Search for a target band gap among crystals that contain hafnium

The question is which of 11 crystals that contain hafnium has a band gap of 0.695 eV, within 0.100 eV. The band gap is calculated with LDA in VASP, one candidate at a time. The underlying structures are those obtained from an earlier relaxation with PBE.

The following table lists the candidates with their previously known mean atomic masses.

```json
[
  {"candidate": "HfO2", "structure": "Pca2_1", "mean atomic mass (u)": 70},
  {"candidate": "HfO2", "structure": "fluorite", "mean atomic mass (u)": 70},
  {"candidate": "Sr2ZrHfO6", "structure": "P4/mmm", "mean atomic mass (u)": 54},
  {"candidate": "Hf2CO", "structure": "R-3m", "mean atomic mass (u)": 96},
  {"candidate": "ZrHfTi2O8", "structure": "Cmm2", "mean atomic mass (u)": 41},
  {"candidate": "HfAl2PbO6", "structure": "R32", "mean atomic mass (u)": 54},
  {"candidate": "HfSnS4", "structure": "Imma", "mean atomic mass (u)": 71},
  {"candidate": "HfTi2", "structure": "C2/m", "mean atomic mass (u)": 91},
  {"candidate": "Hf2SeSCl4", "structure": "P4/mmm", "mean atomic mass (u)": 76},
  {"candidate": "HfCo2", "structure": "cubic Laves", "mean atomic mass (u)": 99},
  {"candidate": "Zr2HfNbSi4", "structure": "Pmmm", "mean atomic mass (u)": 71}
]
```

Among crystals that contain hafnium, a higher mean atomic mass has in earlier results mostly gone with a smaller band gap, which served as a guide in choosing the next candidate. The initial candidate, Hf2CO, has a calculated band gap of 0.000 eV. The value being too low, the search turns to HfTi2, which has a lower mean atomic mass (91 u). Its calculated value is 0.000 eV. The result lies below the target, and the search moves to a lower mean atomic mass. For Hf2SeSCl4 (76 u) the calculation yields 0.753 eV. Its result meets the target of 0.695 eV within the tolerance, which identifies it as the crystal sought.